Among 12 crystals of three elements, the one sought has a mean nearest-neighbour distance of 2.588 Å, allowing 0.040 Å. Its mean nearest-neighbour distance is obtained candidate by candidate with r2SCAN in VASP 6.6.1. The table lists the candidates with their known mean atomic masses.

```
candidate,structure,mean atomic mass (u)
ZrHf5N2,C2,126.5
Zn2Ge2Pb,I4/mmm,96.6
RuPbO3,P6_3/mmc,71.3
Sc2Si2O7,C2/m,23.5
NbSiO4,P2,30.8
NiCuSb2,P-3m1,91.4
TiMoC,I-4m2,51.9
InBN2,I-42d,38.4
RbSe3Cl,R3m,71.6
Ca2SeS,P-4m2,47.8
Ge4Te3Se,Cm,94.0
TaMoAs4,Cm,96.1
```

Earlier results for crystals of three elements show that those with a higher mean atomic mass mostly have a larger mean nearest-neighbour distance. This guides the choice among the candidates. Zn2Ge2Pb comes first. Its mean nearest-neighbour distance is 2.706 Å. With the result too high, NiCuSb2 is chosen for its lower mean atomic mass of 91.4 u. It returns 2.584 Å. This crystal matches the target of 2.588 Å and is the one that was looked for. The search ends after two runs.